For MnGaCo2 (Heusler), the question is which pressure brings the volume per atom to 10.969 Å³ within 0.030 Å³. Calculations with PBEsol in Quantum ESPRESSO 7.5 were used to find out. It should be said that runs could only be carried out at 0, 4, 8 and 12 GPa, and no intermediate settings were considered.

At 0 GPa, the first calculation gives 11.146 Å³.

It is known that pressure lowers the volume per atom. As the result up to this point was too high, this pointed towards 4 GPa, which gave 10.954 Å³.

This is within the tolerance, so the search ended here.

If the runs are interpolated, a value of exactly 10.969 Å³ would occur at roughly 3.69 GPa.